One by one, 14 crystals of space group I4/mmm can be calculated with LDA (VWN) in FLEUR. The question is which of them has a Fermi velocity of 5.710 ×10⁵ m/s, within 0.400 ×10⁵ m/s. All geometries had first been relaxed with PBEsol, a different method from the one used here.

The mean atomic masses of all candidates are known from the start:

| candidate | mean atomic mass (u) |
|---|---|
| ScCu2 | 57.3 |
| Al3Mo | 44.2 |
| CoAg2 | 91.6 |
| VPt3 | 159.0 |
| FeCo2Ni | 58.1 |
| ScAu2 | 146.3 |
| AlHg3 | 157.2 |
| WGe2 | 109.7 |
| InHg2 | 172.0 |
| TaGe2 | 108.7 |
| ReGe2 | 110.5 |
| Zr2Ag | 96.8 |
| Co2NiCu | 60.0 |
| GaHg3 | 167.9 |

A pattern from earlier results for crystals of space group I4/mmm helps here: those whose mean atomic mass is higher mostly have a Fermi velocity that is higher. Calculated first, FeCo2Ni yields a Fermi velocity of 2.901 ×10⁵ m/s. The value is below the target, so the next choice is Zr2Ag, with a higher mean atomic mass of 96.8 u, and it gives 4.146 ×10⁵ m/s. The last two results, taken along a straight line, suggest a mean atomic mass of about 145.4 u. Among the remaining candidates, ScAu2 with 146.3 u lies closest. Its result is 5.736 ×10⁵ m/s. This is the crystal the search was looking for, found after three runs.